### How the biaxial strain in the (001) plane sets the volume per atom of Zr3GeO8 (I-42m)

We look for the biaxial strain in the (001) plane that brings the volume per atom of Zr3GeO8 (I-42m) to 10.787 Å³, with a tolerance of 0.030 Å³. The calculations use rigid-ion Morse as implemented in LAMMPS. We can run calculations at -1.6, -0.8, 0, +0.8 and +1.6 %, and at no other settings.

We start at 0 %, which gives 11.078 Å³. So far the value is too high. Since stretching a crystal usually gives it more volume, the next run moves to the side that this points to, with -0.8 %, and gives 10.941 Å³. From a linear estimate based on the last two runs, the target lies at about -1.70 %. Running at -1.6 %, the nearest available setting, yields 10.806 Å³. Since this lies within the tolerance, no further runs are needed.